Search over pressure for a given lattice parameter a of AlIr (CsCl type)

This part of the data set records a search for the pressure that brings the lattice parameter a of AlIr (CsCl type) to 2.9501 Å, to within 0.0020 Å, using calculations with MS2 in VASP. Runs can be carried out at 0, 2.5, 5 and 10 GPa and at no other settings.

Starting at 0 GPa, the value obtained is 2.9859 Å. The value so far was too high, and since pressure usually shortens the lattice parameters, the search moved to 5 GPa, which gave 2.9672 Å. A straight line through the last two runs reaches the target at about 9.6 GPa. The nearest available setting is 10 GPa, and the run there gives 2.9501 Å. That result lies close enough to the target of 2.9501 Å, and no further runs were needed.